Search over 13 crystals of two elements for a maximum zone-centre phonon frequency without LO shift of 140.8 cm⁻¹, within 10.0 cm⁻¹. Method: SevenNet-l3i5. Program: SevenNet. One candidate per run. The mean nearest-neighbour distance of each candidate is known from earlier calculations. The table lists them.

```json
[
  {"candidate": "Cu5As", "structure": "R32", "mean nearest-neighbour distance (Å)": 2.59},
  {"candidate": "NiSe", "structure": "NiAs type", "mean nearest-neighbour distance (Å)": 2.50},
  {"candidate": "WMo2", "structure": "Fmmm", "mean nearest-neighbour distance (Å)": 2.74},
  {"candidate": "MoN", "structure": "wurtzite", "mean nearest-neighbour distance (Å)": 1.99},
  {"candidate": "NaAu2", "structure": "cubic Laves", "mean nearest-neighbour distance (Å)": 2.98},
  {"candidate": "NaSb", "structure": "P4/mmm", "mean nearest-neighbour distance (Å)": 3.30},
  {"candidate": "TaW6", "structure": "Fmmm", "mean nearest-neighbour distance (Å)": 2.75},
  {"candidate": "ZnAu", "structure": "CsCl type", "mean nearest-neighbour distance (Å)": 2.77},
  {"candidate": "Co7W", "structure": "P4/mmm", "mean nearest-neighbour distance (Å)": 2.51},
  {"candidate": "Zr3C", "structure": "P6_322", "mean nearest-neighbour distance (Å)": 2.31},
  {"candidate": "Ru4W", "structure": "I4/m", "mean nearest-neighbour distance (Å)": 2.72},
  {"candidate": "AlP", "structure": "zinc blende", "mean nearest-neighbour distance (Å)": 2.38},
  {"candidate": "Ni3Os", "structure": "I4/mmm", "mean nearest-neighbour distance (Å)": 2.53}
]
```

For crystals of two elements, earlier results indicate that the maximum zone-centre phonon frequency without LO shift is mostly lower where the mean nearest-neighbour distance is larger. The search uses this to decide which candidate to try.

1. NiSe is calculated first. It gives 255.6 cm⁻¹.
2. The result is above the target. TaW6 has a larger mean nearest-neighbour distance (2.75 Å) and is tried next. It gives 191.1 cm⁻¹.
3. By a straight line through the two latest results, the target lies near a mean nearest-neighbour distance of 2.94 Å. NaAu2 is closest among the rest, at 2.98 Å, and gives 185.5 cm⁻¹.
4. Too high. Next is a crystal with a larger mean nearest-neighbour distance, NaSb at 3.30 Å. Result: 142.3 cm⁻¹.

That matches 140.8 cm⁻¹. Search done after four runs.